This section searches 13 films that contain oxygen for an ionisation energy of 5.1 eV ± 0.1 eV. Calculations use HSE06@PBE in GPAW, one candidate at a time. The calculations use structures previously relaxed with r2SCAN. Table: band gap per candidate, from earlier calculations.

| candidate | crystal structure | film | band gap (eV) |
|---|---|---|---|
| HfO2(110) | I4_1/amd | 5.6 Å | 5.506 |
| ZrO2(100) | P4_2/nmc | 9.0 Å | 4.851 |
| LaCO(010) | C2/m | 5.9 Å | 4.306 |
| KClO3(010) | P2_1/m | 14.0 Å | 6.848 |
| Sr2MgWO6(100) | I4/m | 8.2 Å | 3.714 |
| ZrSiO4(110) | I4_1/amd | 4.7 Å | 5.907 |
| Sr2HfSiO6(110) | Fm-3m | 10.9 Å | 2.903 |
| BaWO4(001) | I4_1/a | 9.4 Å | 6.335 |
| TaAlO4(001) | P2/c | 9.8 Å | 4.884 |
| Ag4WO4(110) | I4/mmm | 9.9 Å | 1.131 |
| CdHClO(11-20) | P6_3mc | 7.3 Å | 4.608 |
| CdGeO3(11-20) | R-3c | 7.9 Å | 2.445 |
| LuYO3(11-20) | P3m1 | 3.6 Å | 4.265 |

For films that contain oxygen, earlier results indicate that the ionisation energy is mostly higher where the band gap is larger. Candidates are selected accordingly.

CdHClO(11-20) is calculated first. Result: 8.4 eV.

Too high. Next candidate with a smaller band gap: Ag4WO4(110) (1.131 eV), result 5.1 eV.

This crystal fits the search, which ends after two runs.